**The pressure at which Li6SeC (P-6m2) reaches the wanted density**

The question was at which pressure the density of Li6SeC (P-6m2) reaches 2.40 g/cm³, to within 0.02 g/cm³. I've tried to answer it with PBEsol calculations in VASP. I should mention that I'm limited to 0, 3, 6 and 9 GPa, and runs at any other setting aren't possible.

I started at 0 GPa, which gave 2.12 g/cm³. So far the value had come out too low. As pressure raises the density, the sensible next step was 6 GPa, and that run gave 2.40 g/cm³. That falls within the tolerance, so no further runs were needed.